### Tuning the density of Si2Ge3PbN8 (Pm) through the strain along [010] under uniaxial stress

Using PBE in VASP, we look for the strain along [010] under uniaxial stress that brings the density of Si2Ge3PbN8 (Pm) to 5.56 g/cm³, within 0.01 g/cm³. Now, runs can be done at -3.6, -2.4, -1.2 and 0 %, but not at any other setting.

Beginning at -3.6 %, the result is 5.64 g/cm³. The value so far is too high, and since stretching a crystal usually lowers its density, the next setting to try is -2.4 %, which gives 5.60 g/cm³. The linear estimate from the last two runs is about -1.2 %. We take -1.2 %, as close as we can get, which gives 5.55 g/cm³. That result is within the tolerance, and the search ends.